We want to find, among 14 crystals of space group P1 that contain sulfur, one with a band gap of 0.746 eV, give or take 0.070 eV. Candidates are calculated one after another with PBEsol in VASP.

The table below gives the mean atomic mass of each candidate, which is already known.

```
candidate	mean atomic mass (u)
Li6Sb2Se3S3	44.16
ZrHfV2S8	52.34
CsK3Se5S	67.71
Na6AsPSe4S4	43.00
ZnCu2SnTe3S	90.76
ZnCd2HgS4	77.38
GaInAu2S6	77.08
Al3GaTeSeS2	52.67
Cs4H4SeS3O16	34.53
ZnCu2SnSe3S	72.52
MgZnCd2Te2S2	79.23
Ga3InS6	51.63
K4Se3S3	48.95
Zn4Cd8Te4Se3S5	86.18
```

Previous results for crystals of space group P1 that contain sulfur point to a trend: a higher mean atomic mass mostly comes with a smaller band gap. The search follows this trend. Starting with Na6AsPSe4S4, the result is 0.979 eV. Since the value is too high, a crystal with a higher mean atomic mass comes next. That is K4Se3S3, at 48.95 u, and it yields 0.869 eV. The linear estimate from the last two results is a mean atomic mass of about 55.60 u. The closest remaining candidate is Al3GaTeSeS2, at 52.67 u, which gives 1.534 eV. For Al3GaTeSeS2, the result moves away from the target, which the rule of thumb did not lead us to expect. Other factors besides the mean atomic mass must play a part, so the search goes on. Since the value is too high, a crystal with a higher mean atomic mass comes next. That is ZnCu2SnSe3S, at 72.52 u, and it yields 0.000 eV. The last two results, taken on a straight line, reach the target at a mean atomic mass of approximately 62.87 u. The candidate closest to this value is CsK3Se5S (67.71 u), for which the result is 0.792 eV. The result meets the target of 0.746 eV, so this is the crystal we wanted.